At which strain along [0001] under uniaxial stress does the phonon-limited electron mobility at 300 K of AlN (wurtzite) reach 689 cm²/(V s), within 20 cm²/(V s)? Calculations with r2SCAN in VASP answer this. Mobilities combine HSE06 bands (VASP) with GGA electron–phonon couplings (Quantum ESPRESSO). Calculations can be done at -2, -1, 0, +1 and +2 % and at no other setting.

The search begins at 0 %, with a result of 844 cm²/(V s). This is too high, and one run does not show which way to go, so a second run is made at -2 %. It gives 676 cm²/(V s).

This is within the tolerance, and the search ends. Between the runs, an interpolation gives about -1.85 % as the setting for exactly 689 cm²/(V s).